The biaxial strain in the (0001) plane at which Mg2SiGeO6 (R3) reaches a target minimum direct gap

Using PBEsol in Quantum ESPRESSO, we look for the biaxial strain in the (0001) plane at which the minimum direct gap of Mg2SiGeO6 (R3) comes to 4.88 eV, with a tolerance of 0.02 eV. Our runs are limited to the settings -0.5, 0, +0.5 and +1 %.

We begin with a run at 0 %, which gives 4.81 eV. The result falls short of the target. To find the direction, we need a second run, and at +1 % it gives 4.52 eV. Since the last step moves the result away from the target, we turn around and run at −0.5 %. It yields 4.89 eV. Since the value is within the tolerance, the search ends.